Finding the biaxial strain in the (010) plane that gives Si3GeO8 (Cmmm) a chosen in-plane stress

We want the in-plane stress of Si3GeO8 (Cmmm) to come to -25.604 GPa, give or take 2.000 GPa, by changing the biaxial strain in the (010) plane. Each run is a calculation with PBE in the unnamed code. Only the following settings are available for runs: -3, -1.5, +1.5 and +3 %.

A first calculation at +3 % yields 19.495 GPa. Here more stretching needs more tensile stress. With the value so far too high, that places the next run at +1.5 %, and the result there is 10.501 GPa. Drawing a straight line through the last two results, we expect the target near -4.5 %. We run at -3 %, the closest setting available, and obtain -26.196 GPa. This result is close enough to the target of -25.604 GPa, and we stop here after three runs.